**The biaxial strain in the (0001) plane that gives Be (hcp) a chosen strain normal to the plane**

The strain normal to the plane of Be (hcp) should come to -0.09 %, within 0.01 %. The biaxial strain in the (0001) plane that achieves this is sought with AM05 in SIESTA 5.4.2. Runs are possible only at -1.6, -0.8, +0.8 and +1.6 %.

Starting at -0.8 % yields 0.07 %.
The value so far is too high. Since a crystal that is stretched in a plane usually gets thinner across it, the next setting is +1.6 %. It gives -0.13 %.
The last two results, joined by a straight line, point to about +1.12 %. At +0.8 %, the closest setting, the value is -0.06 %.
With +0.8 % and +1.6 % adjacent and the target of -0.09 % between their results, the search can go no further. Each misses the tolerance. The closer one is +0.8 %, giving -0.06 %. A line through both results meets the target at about +1.14 %.